## A chosen band gap sought among crystals that contain germanium

Target: a band gap of 2.2 eV within 0.1 eV, among 11 crystals that contain germanium. Each candidate is calculated in turn with LDA in SIESTA 5.4.2. Crystal structures relaxed with PBEsol before these calculations. Each candidate with its mean atomic mass, known beforehand:

\begin{tabular}{lrr}
\hline
candidate & structure & mean atomic mass (u) \\
\hline
Cs2Ge2BrCl5 & Cmmm & 67 \\
Si9Ge & Cm & 33 \\
Si2GeSnO8 & P2/m & 31 \\
Nb3Co3Si2GeSn & Pm & 70 \\
HfGe3O8 & Amm2 & 44 \\
Zr2SiGeO8 & I-4 & 34 \\
ZrSi3Ge2C2 & P3m1 & 43 \\
Ca2ZrGeO6 & Amm2 & 34 \\
Si9Ge5 & Imm2 & 44 \\
Zn2GeSnN4 & Pc & 47 \\
MgZn3Ge4O12 & C2 & 35 \\
\hline
\end{tabular}

The search is guided by earlier results for crystals that contain germanium: where the mean atomic mass is higher, the band gap is mostly smaller.

Candidate 1 is Nb3Co3Si2GeSn, with a band gap of 0.0 eV. Since the target is undershot, the next candidate is HfGe3O8, whose mean atomic mass is lower at 44 u, and it returns 1.7 eV. A straight line through the last two results puts the target at a mean atomic mass of about 36 u. Nearest among those left is MgZn3Ge4O12 (35 u), giving 2.2 eV. This crystal is the one looked for, and the search ends here.